## Crystals of space group Amm2: selection by formation energy

Target: a formation energy of -0.5592 eV/atom, within 0.0900 eV/atom. Candidates: 8 crystals of space group Amm2. Each is calculated in turn with PBE, using VASP. Earlier calculations give the mean nearest-neighbour distance of each candidate:

```
candidate    mean nearest-neighbour distance (Å)
Al12SbAsP10                               2.3966
Cd3CoS4                                   2.4272
Si5GeSnC                                  2.2150
Ga2CoAg                                   2.4890
Nb2WCN2                                   2.2100
ScNbPb2O6                                 2.0435
Ba2CaHf3O9                                2.2016
Be3HgO4                                   1.6721
```

The choice uses a trend from earlier results for crystals of space group Amm2: where the mean nearest-neighbour distance is larger, the formation energy is mostly higher.

1. Be3HgO4 is calculated first and gives -1.8440 eV/atom.
2. To raise the result, the next crystal has a larger mean nearest-neighbour distance: ScNbPb2O6, 2.0435 Å, giving -2.3201 eV/atom.
3. Against the rule of thumb, the result for ScNbPb2O6 lies further from the target. Mean nearest-neighbour distance alone does not decide the outcome, and the search goes on. To raise the result, the next crystal has a larger mean nearest-neighbour distance: Al12SbAsP10, 2.3966 Å, giving -0.5580 eV/atom.

That is the crystal we were looking for, found after three runs.